The task is to find which of 10 crystals that contain germanium comes to a minimum direct gap of 0.9 eV, allowing 0.2 eV. The candidates are calculated with HSE06@PBE in GPAW 26.7.0, one at a time. A separate method, r2SCAN, was used to relax the crystal structures before these calculations were made.

Each candidate's mean atomic mass is known in advance and appears in the table below.

| candidate | structure | mean atomic mass (u) |
|---|---|---|
| GeSn3O8 | Immm | 46 |
| SiGeSnO6 | P1 | 35 |
| Si2GeO6 | C2 | 25 |
| SiGe5N8 | R-3m | 36 |
| Si7GeC8 | P3m1 | 23 |
| SiGe5 | I-4m2 | 65 |
| Si2Ge3Sn | I-4m2 | 65 |
| LiAgGeS3 | P2_1 | 47 |
| Si5Ge7N16 | P1 | 31 |
| MgHfCdGeO6 | R3 | 48 |

Among crystals that contain germanium, the minimum direct gap has mostly been found to decrease as the mean atomic mass becomes higher in earlier results, so this helped decide which candidate to try next.

The first candidate is MgHfCdGeO6, and its minimum direct gap comes out as 4.7 eV.

The value is too high. The next choice is therefore SiGe5, which has a higher mean atomic mass of 65 u, and its result is 1.0 eV.

This result is close enough to the target of 0.9 eV, so the search ends with this crystal after two runs.